Question: which of 10 crystals that contain lutetium reaches a formation energy of −0.7688 eV/atom, within 0.1000 eV/atom? I compute candidates one by one using SevenNet-0 in SevenNet 0.13.0. Each candidate's mean atomic mass is known in advance. The table gives it.

| candidate | structure | mean atomic mass (u) |
|---|---|---|
| LaLuAl2O6 | Imm2 | 46.38 |
| LaLu3S4 | Pm-3m | 99.01 |
| Lu2MgGa | Heusler | 110.99 |
| LuGaO3 | I4/mcm | 58.54 |
| Lu2GaPt8Sb | R3m | 175.17 |
| LuYO3 | I4/mcm | 62.37 |
| LaLuO3 | I4/mcm | 72.38 |
| LuAuSn | half-Heusler | 163.55 |
| Cs2LuTa2O8 | P4/mmm | 71.59 |
| La2LuY3O9 | Cm | 57.57 |

Among crystals that contain lutetium, a higher mean atomic mass has mostly gone with a higher formation energy in earlier results. This guides which candidate I try next.

The search begins with LuYO3, with a formation energy of −3.2980 eV/atom. Since the value falls short, I move to a higher mean atomic mass and choose LuAuSn (163.55 u). The result is −0.8324 eV/atom. This is the crystal I was looking for, so the search ends here.